This brief seeks the share of P replaced by As that brings the lattice parameter c of BP (wurtzite) to 5.27 Å within 0.01 Å, using PBEsol in the unnamed plane-wave code. The choice of setting is confined to 0, 25, 50, 75 and 100 %.

Starting at 75 % gives 5.48 Å. This is too high, and one run does not show which way to move, so a second run is made at 50 %. It gives 5.41 Å.

The last step went the right way but not far enough, so the next run is at 0 %. It gives 5.27 Å. This is within the tolerance, so the search ends.